PBE+D3(BJ) calculations with CP2K locate the strain along [110] under uniaxial stress giving NaCl (rock salt) a transverse strain of -0.45 % (tolerance 0.04 %). Calculations are available only at -1.6, -0.8, +0.8 and +1.6 %.

At -0.8 %, the result is 0.22 %. The result so far is too high. Given that a crystal that is stretched in one direction usually shrinks across it, +0.8 % is run next and yields -0.22 %. A straight line through the last two runs reaches the target at about +1.64 %. The nearest available setting, +1.6 %, gives -0.43 %. The result lies within tolerance, so the search stops after three runs.